# YTaCu2Si4 (P4mm): setting the volume per atom by means of the biaxial strain in the (110) plane

A search was made for the biaxial strain in the (110) plane at which the volume per atom of YTaCu2Si4 (P4mm) equals 16.56 Å³ to within 0.03 Å³, using PBE as implemented in SIESTA 5.4.2. Calculations are available only at 0, +0.8, +1.6 and +2.4 %, so the search is confined to these settings.

At 0 %, the initial run yields 15.99 Å³. Because stretching a crystal usually gives it more volume, a result that is too low points to the side of the range where +0.8 % lies, and the run at that setting gave 16.17 Å³. The straight line connecting the two latest results crosses the target at about +2.53 %, and the nearest available choice, +2.4 %, gives 16.55 Å³. This lies within the tolerance, and the search ended there.